Search over 12 crystals of three elements. Target effective electron mass: 0.653 mₑ within 0.020 mₑ. Each candidate is a separate GLLB-SC calculation in GPAW 26.7.0. Relaxation of the structures preceded these runs and used PBE.

Table of minimum direct gaps, one per candidate, from earlier calculations:

| candidate | minimum direct gap (eV) |
|---|---|
| ZnCd2Se3 (I-4m2) | 1.42 |
| CsSnBr3 (cubic perovskite) | 1.42 |
| Mg5ZnSe6 (R3) | 4.23 |
| Na4AgCl5 (Immm) | 5.53 |
| SiSnC2 (R3m) | 2.80 |
| Sc2AlN3 (P-3m1) | 3.17 |
| Sc2InN3 (P-3m1) | 2.46 |
| AlIn4P5 (Imm2) | 1.79 |
| ZrHfO4 (P2_1) | 6.75 |
| B6PN5 (Cm) | 2.83 |
| Ge3Sn3N8 (P-6) | 1.69 |
| SrZrO3 (cubic perovskite) | 6.62 |

Guide for this search: among crystals of three elements, those with a larger minimum direct gap mostly have a larger effective electron mass. This comes from earlier results. The search starts with CsSnBr3, which gives 0.186 mₑ. That is too low. Next comes a crystal with a larger minimum direct gap: Sc2AlN3, at 3.17 eV. It gives 0.390 mₑ. The two latest results on a straight line point to a minimum direct gap near 5.43 eV. Of the remaining crystals, Na4AgCl5 is closest, with 5.53 eV. It gives 0.644 mₑ. This is the crystal that was looked for. The search ends here.